# Adjustment of biaxial strain in the (100) plane to set the mean nearest-neighbour distance of SnO2 (rutile)

This section determines, by r2SCAN+SOC calculations in the unnamed code, the biaxial strain in the (100) plane that brings the mean nearest-neighbour distance of SnO2 (rutile) to 2.0437 Å within 0.0010 Å. Runs can be performed at -3.6, -2.4, -1.2 and 0 %, and at no other setting.

Starting at 0 %, the result is 2.0592 Å. Present result: too high. Relevant relation: stretching a crystal usually moves its atoms apart. Next setting: -1.2 %. Result at -1.2 %: 2.0547 Å.

From the last two runs a linear estimate gives about -4.1 %, so the next run is at -3.6 %, the nearest setting to it. It returns 2.0347 Å. Assuming a straight line through the last two results, the target lies near -2.5 %. The run is made at the closest available setting, -2.4 %, and gives 2.0444 Å. The result lies within the tolerance, so the search ends here.

Every run from the preceding description appears in the table below, in sequence.

| strain (%) | mean nearest-neighbour distance (Å) |
|---|---|
| 0 | 2.0592 |
| -1.2 | 2.0547 |
| -3.6 | 2.0347 |
| -2.4 | 2.0444 |